### Screening crystals that contain rubidium for a given density

Question: which of 13 crystals that contain rubidium reaches a density of 5.120 g/cm³, within 0.070 g/cm³? Candidates are taken one by one and calculated with PBEsol in Quantum ESPRESSO. The table below gives the known mean atomic mass of each candidate.

\begin{tabular}{lr}
\hline
candidate & mean atomic mass (u) \\
\hline
Rb5Sr2Bi3 (I4/mmm) & 122.95 \\
Rb3KBr4 (Pm-3m) & 76.89 \\
RbCr5S8 (C2/m) & 42.99 \\
RbH (rock salt) & 43.24 \\
RbLi2CuS2 (P-6m2) & 37.84 \\
Rb2IF (P4/mmm) & 79.21 \\
RbCaBr3 (cubic perovskite) & 73.05 \\
RbTiCuN2 (P-4m2) & 44.98 \\
RbClO4 (Cmcm) & 30.82 \\
Rb3BiCl6 (Fm-3m) & 67.81 \\
CsRb3Pb4Br12 (Pm) & 108.85 \\
RbInH4 (I-4m2) & 34.05 \\
RbGaO2 (Fd-3m) & 46.80 \\
\hline
\end{tabular}

Earlier results for crystals that contain rubidium show that those with a higher mean atomic mass mostly have a higher density. This guides the choice of the next candidate.

1. First calculated: RbInH4, giving 3.106 g/cm³.
2. The value falls short, so the next choice is CsRb3Pb4Br12, with a higher mean atomic mass of 108.85 u. It comes out at 5.149 g/cm³.

This crystal is the one that was looked for, so the search stops here.